A wanted mean nearest-neighbour distance for Be2SiSnP4 (I-4) by adjusting the biaxial strain in the (001) plane

At which biaxial strain in the (001) plane does the mean nearest-neighbour distance of Be2SiSnP4 (I-4) reach 2.2337 Å, within 0.0010 Å? Runs with MACE-MPA-0 in MACE answer this. Runs are restricted to 0, +1, +2 and +3 %, and the search is confined to these settings.

Starting at +2 %, the result is 2.2474 Å. It is known that stretching a crystal usually moves its atoms apart. Because the current value is too high, the next run used +1 % and obtained 2.2406 Å.

A straight line through the last two runs reaches the target at about 0.0 %. The nearest available setting, 0 %, gives 2.2340 Å. This is within the tolerance. The search is complete after three runs.

The following table gathers these runs in the order in which they were made.

| strain (%) | mean nearest-neighbour distance (Å) |
|---|---|
| 2 | 2.2474 |
| 1 | 2.2406 |
| 0 | 2.2340 |